**Finding the pressure that gives Y (hcp) a target mean nearest-neighbour distance**

We look for the pressure that brings the mean nearest-neighbour distance of Y (hcp) to 3.503 Å, allowing a deviation of 0.007 Å. Each run uses PBE in CP2K 2026.2. We are restricted to runs at 0, 1.5, 3, 4.5 and 6 GPa.

At 0 GPa, the first calculation gives 3.544 Å. The value so far is too high. Since pressure usually brings the atoms closer together, the next setting to try is 1.5 GPa, which gives 3.504 Å. No more runs are needed, since this result is within the tolerance of the target.